**Films that contain oxygen: search by electron affinity**

Among 10 films that contain oxygen, one with an electron affinity of 5.397 eV (tolerance 0.100 eV) is wanted. Candidates are calculated singly with PBEsol in VASP 6.6.1. For each candidate, the band gap is already known from previous calculations:

| candidate | crystal structure | film | band gap (eV) |
|---|---|---|---|
| TeO2(001) | P4_32_12 | 5.6 Å | 1.05 |
| SrZnO2(001) | Pnma | 11.3 Å | 1.86 |
| Y2Hf2O7(010) | C2/m | 14.1 Å | 3.58 |
| Sc2Si2O7(110) | C2/m | 10.1 Å | 4.22 |
| AlGaO3(11-20) | R3c | 9.8 Å | 2.27 |
| Ag6TeO6(10-11) | R-3 | 10.0 Å | 0.23 |
| LuYO3(11-20) | P6_3/mmc | 5.5 Å | 2.28 |
| SrSb2O6(10-11) | P-31m | 14.0 Å | 2.18 |
| SiO2(001) | rutile | 8.1 Å | 2.51 |
| TiSiO4(100) | Cmmm | 15.6 Å | 0.92 |

For films that contain oxygen, earlier results link a larger band gap to a smaller electron affinity in most cases. This trend guides which candidate is tried next.

First, SrZnO2(001) is calculated, giving an electron affinity of 3.546 eV.

That is too low, so a crystal with a smaller band gap comes next: Ag6TeO6(10-11), with a band gap of 0.23 eV. It gives 5.332 eV.

This crystal meets the target of 5.397 eV within tolerance, so the search stops.